The question addressed here is what biaxial strain in the (0001) plane gives TiGeC2 (P6_3mc) a volume per atom of 12.21 Å³, within 0.02 Å³. It is answered by a sequence of LDA calculations in VASP. Calculations are available only at the following settings: -0.8, 0, +0.8 and +1.6 %.

Starting at +0.8 %, the value obtained is 12.35 Å³. So far the result is too high. It is known that stretching a crystal usually gives it more volume. The search therefore moves to -0.8 %, which yields 12.07 Å³. From the last two runs, a linear estimate puts the target at about 0.00 %. Of the settings available, 0 % lies closest, and there the result is 12.21 Å³. The deviation from the target is within the tolerance, and the search stops here.